### Which strain along [001] under uniaxial stress gives Si4Ge5Sn (I-4) the wanted mean nearest-neighbour distance

At which strain along [001] under uniaxial stress does the mean nearest-neighbour distance of Si4Ge5Sn (I-4) reach 2.391 Å, within 0.001 Å? We answer this with LDA calculations in CP2K. Calculations can be done at -1.6, -0.8, 0, +0.8 and +1.6 % only, which sets the resolution of the answer.

The search begins at 0 %, which gives 2.394 Å.

So far the result is too high. It is known that stretching a crystal usually moves its atoms apart. This points to −0.8 % as the next setting, which yields 2.391 Å. The result is close enough to 2.391 Å, and no further runs are needed.